Which of 13 crystals that contain bismuth has an effective electron mass of 0.245 mₑ, within 0.010 mₑ? The effective electron mass is calculated with LDA in GPAW 26.7.0, one candidate at a time. Before these calculations, the structures had been relaxed with another method, PBE+D3(BJ).

The following table collects the band gap of the candidates from earlier calculations.

| candidate | structure | band gap (eV) |
|---|---|---|
| BiSbSe2I2 | Pmc2_1 | 1.251 |
| BiClO | P4/nmm | 2.477 |
| Bi2SeSCl2 | Pmc2_1 | 1.541 |
| Bi4Se3SCl4 | Pm | 1.537 |
| ScBiSb2Te6 | Pm | 0.518 |
| Bi4SeS3Cl4 | Pm | 1.547 |
| YBiI6 | R3 | 2.670 |
| BiSbS3 | P2_1/m | 0.400 |
| BiSbI6 | P312 | 1.762 |
| BiIO | P4/nmm | 1.401 |
| BiI3 | P-31m | 2.010 |
| Y2Bi2Te3Se3 | Cm | 0.875 |
| Bi4Sb4Te6SeS5 | Pm | 0.345 |

To choose among the candidates, we use what earlier results for crystals that contain bismuth show: a larger band gap mostly comes with a larger effective electron mass.

The first candidate is BiClO, with an effective electron mass of 0.368 mₑ. Since the result lies above the target, we turn to a crystal with a smaller band gap. This is BiI3, at 2.010 eV, and it gives 0.328 mₑ. A straight line through the last two results puts the target at a band gap of about 1.041 eV. Of the candidates left, Y2Bi2Te3Se3 comes nearest (0.875 eV), and it gives 0.194 mₑ. The last two points, on a straight line, reach the target at a band gap near 1.307 eV. The nearest candidate still untried is BiSbSe2I2 (1.251 eV), which gives 0.249 mₑ. This crystal is the one that was looked for, so the search ends here.